# Searching crystals of three elements for a chosen minimum optical phonon frequency

Among 10 crystals of three elements, we look for a minimum optical phonon frequency of 335.3 cm⁻¹, within 10.0 cm⁻¹. Calculations with PBE+D3 in Quantum ESPRESSO handle one candidate at a time.

Previous work has computed the mean nearest-neighbour distance for each candidate. The table collects these values.

| candidate | structure | mean nearest-neighbour distance (Å) |
|---|---|---|
| Ca3BiN | Pm-3m | 2.6301 |
| Al2SbAs | P3m1 | 2.5291 |
| BC2N | Pmm2 | 1.5479 |
| Ge2CO2 | I-4m2 | 1.8482 |
| Al4P3N | P-43m | 2.1260 |
| B4P3N | P-43m | 1.7878 |
| SrCuSb | half-Heusler | 2.9059 |
| Ca3AsN | Pm-3m | 2.5545 |
| Ca3PN | Pm-3m | 2.5319 |
| CaHBr | P4/nmm | 2.5406 |

The choice of candidates draws on a trend seen in crystals of three elements. There, a larger mean nearest-neighbour distance mostly goes with a lower minimum optical phonon frequency.

The search opens with Al4P3N. Its minimum optical phonon frequency is 152.5 cm⁻¹. The result falls short. We turn to a crystal with a smaller mean nearest-neighbour distance: Ge2CO2, at 1.8482 Å. Its result is 168.2 cm⁻¹. The result is too low. The next pick is BC2N, with a smaller mean nearest-neighbour distance of 1.5479 Å. It returns 703.5 cm⁻¹. A linear estimate from the last two results points to a mean nearest-neighbour distance near 1.7545 Å. The closest remaining candidate is B4P3N, with 1.7878 Å. Its result is 335.6 cm⁻¹. This crystal is the one the search was looking for.